# Target volume per atom among crystals of space group P4/mmm

Among 11 crystals of space group P4/mmm, one with a volume per atom of 16.0 Å³ ± 0.2 Å³ is to be found. PBEsol calculations in the unnamed plane-wave code are made for one candidate at a time. The candidates are listed with their known mean atomic mass.

| candidate | mean atomic mass (u) |
|---|---|
| BaSc2HfO6 | 50.17 |
| Nb3Al5 | 51.70 |
| TaMo5 | 110.12 |
| Zr2HfTiN4 | 58.10 |
| TaRu2Ge | 113.93 |
| La2AlBiO6 | 60.98 |
| NiAg2Au4Pt | 157.17 |
| Zr3TiN4 | 47.20 |
| HfTiPd6 | 108.11 |
| Ti4NiRh5 | 76.47 |
| Fe7Co4Ni3 | 57.34 |

Earlier results for crystals of space group P4/mmm show that those with a higher mean atomic mass mostly have a larger volume per atom. This was used to guide the choice of candidates.

First, Zr3TiN4 is tried, giving 11.3 Å³. The result is below the target. TaRu2Ge, whose mean atomic mass is higher (113.93 u), is calculated next, and 14.5 Å³ is obtained. The linear estimate from the last two results is a mean atomic mass of about 145.21 u. The remaining candidate nearest to that is NiAg2Au4Pt, at 157.17 u, and it gave 15.9 Å³. The target of 16.0 Å³ is met within the tolerance, so this crystal is the one that was looked for.